Sought is the share of Se replaced by S at which Pb2TeSe (Pmmm) has a formation energy of -0.505 eV/atom, within 0.002 eV/atom. Calculations with HSE06 in the unnamed code are used. Runs are restricted to 0, 33.3, 66.7 and 100 %, and no other settings can be used.

Starting at 0 %, the result is -0.522 eV/atom. The opening run at the outermost setting gave too low a value. The search was accordingly continued on the only side left, with 33.3 %, for which -0.505 eV/atom was obtained. Since the target is reached within the tolerance, the search is complete.